### Which thickness of a film with (100) faces gives the wanted density of states near the Fermi level for WO2 (rutile)

I looked for the thickness of a film with (100) faces at which WO2 (rutile) has a density of states near the Fermi level of 0.368 states/eV per atom, within 0.002 states/eV per atom. The runs used LDA in Quantum ESPRESSO. The calculations can only be done at 4.9, 7.4, 9.9 and 12.3 Å, so those are the values to pick from.

The starting point was 12.3 Å, which gave 0.325 states/eV per atom. The value from the first run was too low, and that run already used an extreme setting. So the search can only go one way. 7.4 Å comes next and gives 0.368 states/eV per atom. This lies within the tolerance of the target. The search took two runs.